Calculations with rSCAN in VASP were run to find the biaxial strain in the (0001) plane that brought the minimum direct gap of YSc6N7 (R-3m) to 1.115 eV within 0.006 eV. All calculations used structures previously relaxed at the PBEsol level. No runs could be made outside the settings -1.5, -1, -0.5 and 0 %.

At 0 %, the initial run yielded 1.145 eV. The search started from an end setting, where the value was found to be too high. This left settings on one side only. -0.5 % followed and yielded 1.117 eV. The result met the target of 1.115 eV within the tolerance, so no further runs were made.